The target is a mean nearest-neighbour distance of 2.4610 Å for La2SeNF (C2/m), within 0.0020 Å, and the setting to find is the thickness of a film with (110) faces. The runs used PET-MAD-S 1.6 in UPET 0.3.1. Runs are possible only at 3.8, 7.6, 11.4 and 15.1 Å.

I started at 3.8 Å, which gives 2.3681 Å. With the first run at the limit of the range giving a value that was too low, every remaining setting lies on one side of it. Next in line was 7.6 Å, which gave 2.3905 Å. Right direction, too short a step. Going further, to 15.1 Å, gives 2.4668 Å. With the target between the results at 7.6 Å and 15.1 Å, the next setting is 11.4 Å, giving 2.4617 Å. This meets the target of 2.4610 Å within the tolerance, and the search stops after four runs.